Using PBEsol in VASP 6.6.1, we calculated the minimum direct gap of one candidate at a time, looking among 10 crystals of four elements for a value of 2.7 eV within 0.2 eV. Each candidate's mean nearest-neighbour distance had been calculated earlier. The values were as follows.

```
candidate   structure  mean nearest-neighbour distance (Å)
MgZnCdTe3      P6_3mc                               2.7119
ZrSi2GeO8          P3                               1.6595
TiSiGeN4           Pm                               1.7978
Al2Ga4As5P       P3m1                               2.4268
YAlAsP           Pmm2                               2.5012
AlIn2AsN4          Pm                               1.9605
MgCdHF3          Cmcm                               1.8982
Ba3SrTi2O8       Amm2                               2.1668
LuYAl2O6         Imm2                               1.9490
HgSiH2O4       Pmc2_1                               1.3976
```

Earlier data on crystals of four elements showed a larger mean nearest-neighbour distance mostly paired with a smaller minimum direct gap. The next candidate was chosen with this in mind.

For the first candidate, AlIn2AsN4, the calculation gave 1.0 eV. Since the value was below the target, the search moved to a smaller mean nearest-neighbour distance with ZrSi2GeO8, at 1.6595 Å, which gave 4.6 eV. The linear estimate from the last two runs was a mean nearest-neighbour distance of about 1.8184 Å. Among the crystals left, TiSiGeN4, at 1.7978 Å, was nearest, and its calculation gave 2.3 eV. After three runs, the search was stopped. The results gathered and the guiding rule placed the mean nearest-neighbour distance of the wanted crystal between 1.6595 Å and 1.7978 Å, but no remaining candidate had a value there. Of the crystals computed, TiSiGeN4 came closest, with 2.3 eV.